This search targets a minimum direct gap of 0.511 eV (within 0.004 eV) for ZnCd3Se4 (P3m1), varying the strain along [11-20] under uniaxial stress. All runs use PBEsol in VASP. Runs can be performed at 0, +1.5, +3 and +4.5 %, but not at any intermediate setting.

Our first run is at 0 % and gives 0.572 eV.

Starting from an extreme setting, the first result came out too high. This leaves the settings on one side only, and the next run, with +3 %, yields 0.512 eV. This meets the target: at +3 %, the result is 0.512 eV, after two runs.